In this section, 8 films with (110) faces were searched for one with an electron affinity of 4.3 eV to within 0.1 eV. The runs were made one after another with PBE0@PBE in GPAW 26.7.0. Relaxation of the crystal structures had been carried out earlier, with r2SCAN. Previous calculations supplied the band gap of all candidates, which are set out in the following table.

```
candidate	crystal structure	film	band gap (eV)
HfSnS4(110)	Imma	10.3 Å	2.71
SrSe(110)	rock salt	13.2 Å	3.47
ZnO(110)	zinc blende	9.7 Å	3.52
Li3ICl2(110)	I4/mmm	5.5 Å	6.80
Cs3AlF6(110)	Fm-3m	6.5 Å	7.50
AlAs(110)	zinc blende	12.1 Å	2.33
Si3Sn(110)	C2/m	7.7 Å, H-capped	2.89
HfSiO4(110)	I4_1/amd	4.6 Å	6.55
```

For films with (110) faces, earlier work had found that the electron affinity tended to be smaller when the band gap was larger. This served as a guide in choosing candidates.

The search began with HfSiO4(110), which gave 2.9 eV. As the value was below the target, ZnO(110) was calculated next, having a smaller band gap, 3.52 eV. It gave 4.3 eV. This crystal was therefore the one sought, and the search ended after two runs.